At which share of Bi replaced by Sb does CuBiS2 (Pnma) attain a lattice parameter c of 14.1367 Å, within 0.0020 Å? The question was addressed by a series of PBEsol calculations in the unnamed code. Only the settings 0, 25, 50, 75 and 100 % can be used for the runs.

Starting at 0 % gave 14.1783 Å. The first run was made at the extreme end of the available settings, and its result was too high. Only settings on one side therefore remain, and 25 % was taken next. It gave 14.1774 Å.

The last step went in the right direction but not far enough, so the next run was made further on, at 50 %. It gave 14.1678 Å. The step was too small. A run further along, at 100 %, resulted in 14.1375 Å. With this result inside the tolerance, the search was concluded after four runs.